10 crystals of two elements. Looking for a band gap of 3.57 eV (within 0.20 eV). One calculation per candidate, evGW0@r2SCAN in VASP. Geometry came from an earlier relaxation with r2SCAN+D3(BJ), not with the method used here. Candidates and their mean atomic mass, known in advance:

| candidate | structure | mean atomic mass (u) |
|---|---|---|
| HfS2 | CdI2 type | 80.87 |
| Te2C | Pbcn | 89.07 |
| Te2C | rutile | 89.07 |
| InSe | P6_3mc | 96.90 |
| Se2C | rutile | 56.65 |
| GaSe | P6_3mc | 74.35 |
| MoF6 | Pnma | 29.99 |
| WS2 | R3m | 82.65 |
| RuO4 | C2/c | 33.01 |
| SO2 | Aea2 | 21.35 |

We pick using a trend seen before in crystals of two elements. Those with a higher mean atomic mass mostly have a smaller band gap. The trend is not assumed beyond crystals of two elements.

Started with RuO4. Got 5.19 eV.

Too high. Next comes Se2C, whose mean atomic mass is higher at 56.65 u. Its result is 4.61 eV.

The value is too high. With a higher mean atomic mass of 74.35 u, GaSe is next and gives 2.12 eV.

End of search. Going by the results and the rule used, the mean atomic mass we want is between 56.65 u and 74.35 u. No candidate left to try is in that window. Nearest so far: Se2C (4.61 eV).